Goal: a mean nearest-neighbour distance of 1.294 Å, to within 0.020 Å. The candidates are 9 crystals of space group P-1 that contain oxygen. r2SCAN+D3(BJ) calculations in VASP are run for one at a time. Known beforehand is the mean atomic mass of each candidate:

```
candidate    mean atomic mass (u)
Te2H3C4NO                   30.57
CuPbH12N2O6                 18.49
Ga2Ge4O11                   35.64
As2PH5O10                   19.21
Al2Ge4O11                   30.62
In2Ge4O11                   40.95
H5C5N3O                      8.79
H2C6S2I2O                   31.38
H3C4S2NO                    13.20
```

The choice is guided by earlier results. In crystals of space group P-1 that contain oxygen, a higher mean atomic mass mostly comes with a larger mean nearest-neighbour distance.

1. The search begins with Ga2Ge4O11. It gives 1.749 Å.
2. Above target, so the search turns to a lower mean atomic mass. CuPbH12N2O6 has 18.49 u and gives 1.098 Å.
3. This falls short. A higher mean atomic mass should help, so Te2H3C4NO is tried. Its mean atomic mass is 30.57 u, its result 1.368 Å.
4. Too high. We move to a lower mean atomic mass and pick As2PH5O10 (19.21 u). The result is 1.299 Å.

That is close enough to 1.294 Å. The search ends after four runs.